So, for GeSnO4 (Immm), we're looking for the share of Ge replaced by Si where the maximum zone-centre vibration frequency comes out at 790.4 cm⁻¹, within 3.0 cm⁻¹. Each run is a PBE calculation in the unnamed code. Before guessing, remember that the setting can only be 25, 50, 75 and 100 %, because those are the runs we are able to do.

The first run, at 50 %, gives 805.6 cm⁻¹. Higher than we want. A single run can't show the direction, so we take 25 % next and get 788.7 cm⁻¹. Here the result is inside the tolerance, and the search is done after two runs.